For KHf2BiO6 (Pmm2), the task is to tune the strain along [100] under uniaxial stress until the minimum direct gap is 3.52 eV, within 0.01 eV. Each setting is calculated with PBEsol in GPAW 26.7.0. The calculations can be done at -1.5, 0, +1.5 and +3 % and at no other settings.

At 0 %, the starting point, the result is 3.42 eV. The result falls short of the target, but one run alone cannot show which way to move. We therefore ran +1.5 %, which gives 3.32 eV. Drawing a straight line through the last two results puts the target at roughly -1.5 %. The next run was therefore at -1.5 %, the nearest available setting, and gives 3.52 eV. This result is inside the tolerance, so the search is complete.